## Which value of the biaxial strain in the (10-10) plane brings K3CO3F (R-3c) to the wanted band gap

My goal was a band gap of 3.744 eV for K3CO3F (R-3c), within 0.010 eV, by adjusting the biaxial strain in the (10-10) plane. I did the calculations in GPAW 26.7.0 at the PBE level. Of all the settings, only -2, -1, 0, +1 and +2 % are open to me for runs.

Starting at 0 %, I got a value of 3.883 eV. The value was above the target. Since a single run doesn't show the direction, I made a second one at -2 %, which gave 4.008 eV.

A straight line through the last two runs reaches the target at about +2.2 %. The nearest setting I could use was +2 %, and it gave 3.744 eV. This is close enough to 3.744 eV, and the search ended with that run.

I have put all of these runs in a table below, in the order they were done.

```json
[
  {"strain (%)": 0, "band gap (eV)": 3.883},
  {"strain (%)": -2, "band gap (eV)": 4.008},
  {"strain (%)": 2, "band gap (eV)": 3.744}
]
```